The question is which of 11 crystals of space group P3m1 has a mean nearest-neighbour distance of 2.536 Å, within 0.020 Å. The mean nearest-neighbour distance is calculated for one candidate at a time with vdW-DF-cx in SIESTA.

Values of mean atomic mass, already available for each candidate, are as follows.

```
candidate    mean atomic mass (u)
ZrHf2TiC2N2                  68.5
NbReTe3S                    115.7
ZnCdSe2                      83.9
HfMo2CN2                     68.4
ZrMoCN                       53.3
NbMo2Te4Se2                 105.9
SnSeS                        76.6
Ti4Te3Se3S2                  72.9
Cd2SeS                       84.0
TaMo2Te4Se2                 115.7
NiPb2TeSe2                  126.4
```

Earlier results show a trend for crystals of space group P3m1: those with a higher mean atomic mass mostly have a larger mean nearest-neighbour distance. Candidates are chosen with this in mind.

1. The first calculation concerns NbMo2Te4Se2. Its mean nearest-neighbour distance comes out at 2.699 Å.
2. As the value is too high, a candidate with a lower mean atomic mass is selected, namely ZnCdSe2, with 83.9 u. Its result is 2.524 Å.

The crystal thus meets the target of 2.536 Å, and the search concludes.